# Finding the thickness of a film with (11-20) faces that gives MgZnSeS (P3m1) the wanted electron affinity

To find the thickness of a film with (11-20) faces for which the electron affinity of MgZnSeS (P3m1) equals 3.43 eV within 0.02 eV, we run a series of PBE calculations in GPAW 26.7.0. We can run calculations at 4, 6.1, 8.1 and 10.1 Å, and at no other settings.

A first calculation at 8.1 Å yields 3.58 eV. The result lies above the target. To learn which way to go, we add a run at 10.1 Å, which gives 3.61 eV. We went the wrong way, so the next run goes to 6.1 Å instead. It gives 3.43 eV. The result falls within the tolerance, which completes the search in three runs.